The search covers 10 crystals of four elements. The goal is a mean nearest-neighbour distance of 2.4517 Å, within 0.0200 Å. Each candidate is calculated in turn with PET-MAD-S 1.6 in UPET 0.3.1.

The mean atomic mass of each candidate is listed below. These values are already known.

```
candidate           mean atomic mass (u)
Sc2Al3BN6 (Cm)                        22
LiTaGaP3 (Ama2)                       58
Cr4AlGaC2 (P-6m2)                     41
In5As2P2N (R3m)                       80
Rb2YAuCl6 (Fm-3m)                     67
Mg2ZnCdSe4 (Cm)                       68
ZnCd2SeS2 (P3m1)                      72
Zr2GeSnO8 (Cmm2)                      42
Zn5TeSe2S2 (I-4m2)                    68
HfTaCN (P4/mmm)                       96
```

The candidates are crystals of four elements. In earlier results for such crystals, a higher mean atomic mass mostly went with a larger mean nearest-neighbour distance. This rule guides the search.

Cr4AlGaC2 goes first and gives 2.1266 Å. The value is too low. So the next pick is Rb2YAuCl6, whose mean atomic mass is higher, at 67 u. It gives 2.8593 Å. The linear estimate from the last two results is a mean atomic mass of about 53 u. Among the remaining candidates, LiTaGaP3 is nearest, with 58 u. The result is 2.4434 Å. This crystal is the one sought. No further candidates need checking.